**Finding a crystal with a target band gap among crystals that contain nitrogen**

The task is to find which of 13 crystals that contain nitrogen has a band gap of 2.17 eV, within 0.10 eV. The band gap is calculated for one candidate at a time with HSE06@PBE in GPAW. All structures were first relaxed with r2SCAN+rVV10 and then used as they were. The table below lists the mean atomic mass of each candidate, which is already known.

```
candidate       mean atomic mass (u)
BN (Fmm2)                       12.4
BN (R3m)                        12.4
AlBN2 (Pmm2)                    16.5
AlGa2N3 (Fmm2)                  34.7
AlB3N4 (Imm2)                   14.4
InBN2 (Aem2)                    38.4
B6AsN5 (R32)                    17.5
InBN2 (C2/m)                    38.4
Al6AsN5 (R32)                   25.6
GaBN2 (P3m1)                    27.1
InB2N3 (Cmcm)                   29.7
B2PN (P-6m2)                    16.7
GaB2N3 (Fmm2)                   22.2
```

The search is guided by a trend seen in earlier results for crystals that contain nitrogen. Those with a higher mean atomic mass mostly have a smaller band gap. First up is AlB3N4, with a result of 4.17 eV. That is too high, so the next candidate has a higher mean atomic mass: GaBN2, with 27.1 u. It gives 2.17 eV. With 2.17 eV, GaBN2 meets the target. In total we needed two runs.